At which strain along [100] under uniaxial stress does the mean nearest-neighbour distance of ZnBeS2 (P-4m2) come to 2.158 Å, within 0.001 Å? The question was answered with PBEsol calculations carried out in VASP. Runs are available at -3.6, -2.4, -1.2 and 0 % and at no other settings, which means the setting in question can only be one of these.

Starting at 0 %, the calculation gives 2.170 Å. It is known that stretching a crystal usually moves its atoms apart. With the current value too high, this pointed the search toward -2.4 %, and the run there gave 2.158 Å. This satisfies the tolerance, and the search is complete.